Screening of crystals of space group P-43m for a chosen longitudinal speed of sound

The question is which of 14 crystals of space group P-43m has a longitudinal speed of sound of 4.39 km/s, within 0.20 km/s. The longitudinal speed of sound is calculated with GFN1-xTB in tblite, one candidate at a time.

Earlier calculations give the volume per atom for every candidate. The table lists them.

| candidate | volume per atom (Å³) |
|---|---|
| TaSi3Ge4 | 22.911 |
| Si3GeC4 | 11.505 |
| Ga3BAs4 | 21.000 |
| In4AsP3 | 26.917 |
| SiGe7 | 24.030 |
| Si3Ge4Sn | 24.075 |
| B4AsP3 | 12.255 |
| Ga4AsP3 | 22.823 |
| B4As3N | 11.262 |
| Ag3AuCl4 | 27.742 |
| GaAl3As4 | 22.226 |
| Al4AsP3 | 21.426 |
| B4SbP3 | 13.063 |
| Ge3C5 | 10.357 |

The choice of candidates relies on earlier results for crystals of space group P-43m. There, the longitudinal speed of sound mostly falls as the volume per atom rises. Those with a larger volume per atom mostly have a lower longitudinal speed of sound.

The search starts with SiGe7. The calculated longitudinal speed of sound is 4.99 km/s. Too high. The next pick is In4AsP3, whose volume per atom is larger, at 26.917 Å³. It gives 4.38 km/s. Its value meets the target of 4.39 km/s within the tolerance. The search stops with this crystal.